Finding the pressure that gives W2MoS9 (Cmmm) a chosen lattice parameter c

The task here is to find the pressure that brings the lattice parameter c of W2MoS9 (Cmmm) to 4.6103 Å, with a tolerance of 0.0030 Å. The answer comes from calculations with r2SCAN using the unnamed plane-wave code. Calculations are available only at the following settings: 0, 1, 2, 3 and 4 GPa.

Our starting point is 0 GPa, which gives 4.6595 Å. The value so far is too high. Since pressure usually shortens the lattice parameters, the next setting should lie on the side this indicates, so we try 2 GPa. It gives 4.6257 Å. A linear estimate from the last two runs puts the target at about 2.9 GPa. The nearest setting we can use is 3 GPa, and it gives 4.6099 Å. The search therefore ends after three runs, since the result is within the tolerance.